## A search over biaxial strain in the (100) plane for a chosen volume per atom of Hf2V2CN3 (C2/m)

The aim was to find the biaxial strain in the (100) plane at which the volume per atom of Hf2V2CN3 (C2/m) reached 10.340 Å³, within 0.020 Å³. This was done with PBEsol calculations in the unnamed code. Runs could be performed only at 0, +1, +2 and +3 %.

At 0 %, the first run gave 10.202 Å³. Because stretching a crystal usually gives it more volume, and the value obtained so far was too low, the appropriate next setting was +1 %. It gave 10.333 Å³. Since this fell within the tolerance, the search stopped after two runs.